Ba2ZrTiO6 (Pmm2): finding the pressure for a given volume per atom

The task is to find the pressure at which Ba2ZrTiO6 (Pmm2) has a volume per atom of 13.79 Å³, within 0.04 Å³. The runs use PBEsol in VASP 6.6.1. Runs can be made only at 0, 2, 4 and 6 GPa. Settings in between cannot be run.

A first calculation at 2 GPa yields 13.67 Å³.

Because pressure lowers the volume per atom and the current value is too low, the next setting to try is 0 GPa. This yields 13.85 Å³.

The search ends without a match. The target 13.79 Å³ falls between the results for 0 GPa and 2 GPa, two neighbouring settings. Neither lies within the tolerance. 0 GPa comes closest, at 13.85 Å³. Linear interpolation puts the target near 0.7 GPa.